Search over pressure for a target minimum direct gap of AlGaBN3 (P3m1)

At which pressure does AlGaBN3 (P3m1) reach a minimum direct gap of 4.239 eV, within 0.020 eV? This is determined by calculations with LAK in VASP. Structure relaxation was carried out with r2SCAN prior to the calculations reported here. The data set contains runs at 0, 3, 6, 9 and 12 GPa and at no other settings.

A first calculation at 0 GPa gives 4.151 eV.

3 GPa is run second. The first run used an extreme setting and gave too low a value, which leaves only settings on one side. The value for 3 GPa is 4.242 eV.

This is within the tolerance, and the search ends.

An exact value of 4.239 eV corresponds, by interpolation, to about 2.90 GPa.